### Tuning the lattice parameter c of MnFe2Ni5Pd4 (Pmm2) by share of Ni replaced by Co

At which share of Ni replaced by Co does MnFe2Ni5Pd4 (Pmm2) reach a lattice parameter c of 11.208 Å, within 0.003 Å? We answer this with PET-OMat-S calculations in UPET. Only the settings 0, 5, 10 and 20 % are available for runs.

The first run, at 10 %, gives 11.243 Å. That is too high, and one run does not show which way to go, so a second run follows at 5 %. It gives 11.228 Å. The direction was right, so we push on to 0 %, which gives 11.210 Å. The target of 11.208 Å is thus met within the tolerance after three runs.